At which biaxial strain in the (100) plane does the strain normal to the plane of Y2GaInN4 (P-42m) reach -1.0 %, within 0.2 %? This is answered here by calculations with SevenNet-0+D3(BJ) in SevenNet. Keep in mind that runs exist only for -1.5, -0.75, +0.75 and +1.5 %, so the answer must be one of these settings.

At -1.5 %, the starting point, the result is 1.9 %.

Because a crystal that is stretched in a plane usually gets thinner across it, a result that is too high tells us which side to search on. The next run uses +0.75 % and gives -1.0 %.

The value is within the tolerance, which completes the search after two runs.